## Search over biaxial strain in the (11-20) plane for a chosen volume per atom in LiNiClO6 (P312)

The aim is to find the biaxial strain in the (11-20) plane at which the volume per atom of LiNiClO6 (P312) reaches 9.59 Å³, to within 0.02 Å³. The volume per atom is calculated with PET-MAD-S 1.6 in UPET. Calculations are available only at the following settings: -1, 0, +1 and +2 %.

At 0 %, the first run yields 9.43 Å³. Because stretching a crystal usually gives it more volume, a value that is too low points the search towards +1 %, where the result is 9.59 Å³. This value is acceptable, being within the tolerance, and the search concludes with two runs in all.